Screening of crystals of space group C2/m for minimum direct gap

The objective is to find, among 14 crystals of space group C2/m, a crystal whose minimum direct gap is 1.75 eV within 0.20 eV. Each candidate is calculated separately with revPBE in GPAW. All crystal structures had been relaxed with PBE before the present calculations were made.

Known values of the mean atomic mass for the candidates are as follows.

```
candidate  mean atomic mass (u)
Sb4Te5Se                    120
Al2O3                        20
Pb5Te2Se3                   153
MgTiO3                       24
Lu2Si2O7                     47
Pb6S5O                      118
Sc2InN3                      41
InCu7O4                      52
Y2Si2O7                      31
In2Si2O7                     36
Ti3SiO8                      25
Ba2TaBiO6                    76
Pb6Te5O                     158
MgHfO3                       50
```

Earlier results for crystals of space group C2/m show that those with a higher mean atomic mass mostly have a smaller minimum direct gap. This guides the choice of the next candidate.

For InCu7O4, the first candidate, the calculated minimum direct gap is 0.65 eV. To raise the result, the next crystal has a lower mean atomic mass: MgTiO3, at 24 u. Its calculation gives 3.92 eV. A linear estimate from the last two results places the target near a mean atomic mass of 43 u. The closest remaining candidate is Sc2InN3, at 41 u. Its result is 1.37 eV. Using a linear estimate from the last two results, the target corresponds to a mean atomic mass of about 38 u. In2Si2O7 is closest with 36 u, and its calculation yields 2.81 eV. The results to date indicate that the sought crystal would have its mean atomic mass in the range 36 u to 41 u. This follows from the rule that directed the search. Of the candidates still untried, none falls within this range. The best result obtained was 1.37 eV, for Sc2InN3.